The task is to find, among 13 crystals that contain oxygen, a crystal whose volume per atom is 14.27 Å³, with a tolerance of 0.10 Å³. Each candidate is calculated in turn using PBEsol in VASP. The candidates, with their known mean atomic mass, are listed in the following table.

```
candidate,mean atomic mass (u)
CaPbO3 (R-3),59.05
Hf4Ti2SiGeO16 (P-4m2),48.60
Sr4Ta2AlGaO12 (P4/m),50.05
CaYGaO4 (I4mm),37.53
MgIn2O4 (spinel),45.42
LaAl2BiO6 (P4_2/mcm),49.78
Ti2Bi2O7 (Fd-3m),56.88
HfWSi4Sn2O16 (P-4m2),40.34
Sn2Sb2O7 (Fd-3m),53.90
K2Li8TaNbO10 (P1),25.80
PbO2 (Pnnm),79.73
HfWO5 (Pmn2_1),63.19
SrHfO3 (R3m),62.82
```

The choice is guided by earlier results for crystals that contain oxygen, in which those with a higher mean atomic mass mostly have a larger volume per atom as well.

We start with CaYGaO4. Its volume per atom is 11.82 Å³.

Since the value falls short of the target, the next candidate should have a higher mean atomic mass. This is SrHfO3, at 62.82 u, which yields 13.75 Å³.

Assuming a straight line through the last two results gives an estimated mean atomic mass of 69.63 u. Of the candidates still open, HfWO5, with 63.19 u, is closest. It gives 14.12 Å³.

The result is below the target. We therefore move to a higher mean atomic mass and take PbO2 (79.73 u), which gives 14.21 Å³.

This crystal is therefore the one we were looking for, and no further candidates need checking.